Tuning the density of states near the Fermi level of Y2Sc3N5 (R-3m) through the share of N replaced by O

We want the density of states near the Fermi level of Y2Sc3N5 (R-3m) to equal 0.044 states/eV per atom, within 0.003 states/eV per atom. The setting we vary is the share of N replaced by O. Each run is a PBEsol calculation in the unnamed plane-wave code. Only the following settings can be chosen for a run: 0, 2.86, 5 and 20 %.

At 20 %, the first calculation yields 0.164 states/eV per atom. The first run sat at one end of the range of settings, and its result came out too high. That leaves settings on one side only. The next run, at 5 %, gives 0.059 states/eV per atom.

From the last two runs, a linear estimate gives about 2.9 %. The nearest available setting is 2.86 %. It yields 0.051 states/eV per atom. Let us use a straight line through the last two results. It suggests about 1.0 %. The closest setting we can run is 0 %. The result there is 0.043 states/eV per atom. This is within the tolerance. So the search stops here.